# Finding the number of layers that gives HfSe2 (P6_3/mmc) a target electron affinity

At which number of layers does the electron affinity of HfSe2 (P6_3/mmc) come to 5.74 eV, within 0.01 eV? To answer this, LDA calculations are run in SIESTA at several settings. Before these calculations, the structures had been relaxed with a different method, PBE+D3(BJ). Calculations are possible at 1, 2, 3 and 4 layers. Settings in between these values are not covered.

A first run is made at 2 layers. It gives 5.81 eV.

That is higher than needed. To find out which way to go, a second run is made at 1 layer, with the result 5.74 eV.

That is close enough to the target of 5.74 eV, and the search stops after two runs.